### Search over isotropic strain for a set pressure in SiC (P6_3mc)

Target: a pressure of -12.81 GPa for SiC (P6_3mc), within 0.60 GPa. The setting varied is isotropic strain, and each run uses PBEsol in the unnamed code. No settings other than +0.75, +1.5, +2.25 and +3 % are available for calculation.

First run: -16.55 GPa at +3 %. The value so far is too low. Since compressing the lattice raises the pressure, the next setting is +1.5 %, which gives -9.10 GPa. Drawing a straight line through the last two results gives about +2.25 %, so the next run is at +2.25 %, the nearest setting. It gives -13.02 GPa. That is close enough to -12.81 GPa, and the search finishes here.